**The strain along [0001] under uniaxial stress at which Ga2CS (R3m) attains a prescribed density**

The strain along [0001] under uniaxial stress is varied until the density of Ga2CS (R3m) lies within 0.01 g/cm³ of 4.55 g/cm³. The density is obtained with PBE in ABINIT 10.8.3. Only the settings -2, -1, 0, +1 and +2 % are available for calculation.

At 0 %, the first run yields 4.59 g/cm³. The last result was too high. The relevant physical fact is that stretching a crystal usually lowers its density. Accordingly, +2 % was chosen next. This run gave 4.52 g/cm³. A linear estimate gives about +1.1 %. The nearest setting that can be used is +1 %. It gives 4.55 g/cm³. This is within the tolerance. The search is complete.